# Locating the biaxial strain in the (010) plane at which Zn3CdTe2S2 (Cmm2) attains a target volume per atom

The target is a volume per atom of 24.51 Å³ ± 0.06 Å³ for Zn3CdTe2S2 (Cmm2). The biaxial strain in the (010) plane is varied and each setting is evaluated with r2SCAN in GPAW. Calculations are available only at the following settings: -2, -1, 0, +1 and +2 %.

The search starts at +1 %, giving 25.43 Å³. It is known that stretching a crystal usually gives it more volume. As the value so far is too high, the search moves to 0 %, which gives 25.11 Å³. The linear estimate is -1.9 %. The nearest setting, -2 %, is calculated next and gives 24.50 Å³. With this result inside the tolerance, the search concludes after three runs.